Finding the strain along [0001] under uniaxial stress at which MgO (P6_3/mmc) reaches a target mean nearest-neighbour distance

We look for the strain along [0001] under uniaxial stress that brings the mean nearest-neighbour distance of MgO (P6_3/mmc) to 2.0205 Å (tolerance 0.0006 Å), using rigid-ion Morse in LAMMPS 22 Jul 2025. Runs are possible only at 0, +0.75, +1.5 and +2.25 %.

We start at 0 % and get 2.0244 Å. The opening run takes an extreme setting. Its value comes out too high, so only the settings on one side stay in play. Next is +0.75 %, which gives 2.0204 Å. The value falls within the tolerance. No further run is needed. By interpolation between the runs, exactly 2.0205 Å would lie near +0.731 %.